Reaching a set density in WMo3Si8 (Immm) by adjusting the biaxial strain in the (010) plane

This section searches for the biaxial strain in the (010) plane at which WMo3Si8 (Immm) has a density of 6.967 g/cm³, within 0.009 g/cm³. The runs use PBE in VASP 6.6.1. The data set covers 0, +0.5, +1 and +1.5 % and no intermediate settings.

The first run, at 0 %, gives 7.080 g/cm³.
The value so far is too high. Since stretching a crystal usually lowers its density, the next run uses +1 %, which gives 6.964 g/cm³.
This is within the tolerance, so the search ends here.
Between the runs, an interpolation places exactly 6.967 g/cm³ at about +0.974 %.